We looked for the biaxial strain in the (0001) plane that brings the mean nearest-neighbour distance of HfSiO4 (P-6m2) to 1.692 Å, with a tolerance of 0.001 Å, using PBEsol in SIESTA 5.4.2. Our choice was restricted to the settings we could actually run, which were -4.5, -3, -1.5 and 0 %.

At 0 %, the result is 1.704 Å. Since stretching a crystal usually moves its atoms apart and our value was too high, it made sense to try -1.5 % next. That run gave 1.698 Å. The linear estimate from the last two runs is about -3.0 %. We used -3 %, the nearest available setting, which gives 1.692 Å. This meets the target of 1.692 Å within the tolerance, which ends the search.